The biaxial strain in the (100) plane that gives Si2N2O (Cmc2_1) a chosen volume per atom

For Si2N2O (Cmc2_1), the volume per atom depends on biaxial strain in the (100) plane. The aim is a value of 12.52 Å³, within 0.03 Å³. The calculations are done with CHGNet 0.3.0 in the chgnet package. The settings at which a calculation may be performed are restricted to 0, +1, +2 and +3 %.

A first calculation at 0 % gives 12.17 Å³.

So far the result was too low. It is known that stretching a crystal usually gives it more volume. That pointed to +2 % as the next setting. The run gave 12.53 Å³.

This result is within the tolerance. In total the search used two runs.

Between the runs, the value 12.52 Å³ is reached at roughly +1.94 %. This comes from interpolation.